To establish the biaxial strain in the (111) plane that gives Li2O (antifluorite) an in-plane stress of −3.074 GPa (tolerance 0.300 GPa), a series of PBEsol calculations was performed with VASP. Runs are available at -1.6, -0.8, +0.8 and +1.6 % and at no other settings.

The search started at +0.8 %, where the value obtained was 1.397 GPa. The current result was too high, and given that more stretching needs more tensile stress, the appropriate next setting was −1.6 %. This run returned −3.179 GPa. The result is within the tolerance, and no further runs were needed. In total the search took two runs. Interpolating between the runs, exactly −3.074 GPa would be reached at about −1.545 %.